**A search of crystals of four elements for a given maximum zone-centre phonon frequency without LO shift**

Which of 9 crystals of four elements has a maximum zone-centre phonon frequency without LO shift of 818.85 cm⁻¹, within 20.00 cm⁻¹? The maximum zone-centre phonon frequency without LO shift is calculated with PBEsol in Quantum ESPRESSO, one candidate at a time. For each candidate, the volume per atom is known from earlier calculations. The table shows these values.

| candidate | volume per atom (Å³) |
|---|---|
| ZnBeTeSe (P3m1) | 22.14 |
| Sc2AlInN4 (R3m) | 10.79 |
| MgZnCd2Se4 (Amm2) | 26.10 |
| In4SbAs2P (Pmm2) | 28.96 |
| ZrTiSn2O6 (P4/mmm) | 12.93 |
| CdHgSeS (Pmm2) | 26.82 |
| BaCaTi2O6 (P4mm) | 12.06 |
| Sr2YTaO6 (I4/m) | 13.92 |
| MgCdHgTe3 (P3m1) | 34.14 |

We rely on a trend seen in crystals of four elements. There, the maximum zone-centre phonon frequency without LO shift is mostly lower when the volume per atom is larger. The trend applies only to crystals of four elements.

We start with MgCdHgTe3, which gives 250.76 cm⁻¹.

The value falls short. A smaller volume per atom should help, so Sr2YTaO6 (13.92 Å³) is next. It gives 815.66 cm⁻¹.

This crystal meets the target. No further candidates are needed.